### Determination of the biaxial strain in the (0001) plane at which SiC (P6_3mc) attains a specified effective hole mass

For SiC (P6_3mc), the biaxial strain in the (0001) plane is to be found at which the effective hole mass equals 0.535 mₑ within 0.004 mₑ. Runs are made with PBE+D3 in GPAW 26.7.0. The geometries used here had been relaxed with PBE. Runs are limited to the following settings: -3, -1.5, 0, +1.5 and +3 %.

A first calculation is made at 0 %, with the result 0.627 mₑ. This is too high. Since one run does not show which direction to take, a second run is made at -1.5 %, giving 0.753 mₑ. The last two runs, joined by a straight line, put the target at roughly +1.1 %. The run is made at +1.5 %, the nearest available setting, and gives 0.532 mₑ. The tolerance is met, and no further runs are needed. In all, three runs were made.